Here is the search for a maximum zone-centre phonon frequency without LO shift of 191.81 cm⁻¹, within 6.00 cm⁻¹, among 12 crystals of space group Imm2 that contain tellurium. Each candidate was calculated in turn with MACE-MPA-0 in MACE 0.3.16. For each candidate, the bulk modulus is known from previous calculations:

| candidate | bulk modulus (GPa) |
|---|---|
| Zn2CoTe3 | 43.2 |
| Mg2Hg3Te5 | 35.3 |
| ZnCd4Te5 | 35.5 |
| MnZn2Te3 | 40.5 |
| Mg3TeSeS | 46.6 |
| Mg2Zn2CdTe5 | 38.6 |
| Zn2CdTeS2 | 51.1 |
| Zn2NiTe3 | 47.2 |
| MgZn2TeS2 | 50.7 |
| TaReTe2S2 | 65.0 |
| MnCd4Te5 | 35.4 |
| Zn2CdTe3 | 41.7 |

Among crystals of space group Imm2 that contain tellurium, a higher bulk modulus has mostly gone with a higher maximum zone-centre phonon frequency without LO shift in earlier results. That steered which candidate I picked next.

I started with TaReTe2S2, which gave 369.26 cm⁻¹. To bring the value down, I chose Zn2CdTe3, with a lower bulk modulus of 41.7 GPa, and it gave 164.08 cm⁻¹. Drawing a straight line through the last two points suggests a bulk modulus of roughly 44.8 GPa. The closest remaining candidate is Zn2CoTe3, at 43.2 GPa, which gave 199.81 cm⁻¹. Unfortunately, the search ended without finding it. What the results and the search rule point to is a bulk modulus between 41.7 GPa and 43.2 GPa, and there is no untested candidate left in that range. The closest value was that of Zn2CoTe3, at 199.81 cm⁻¹.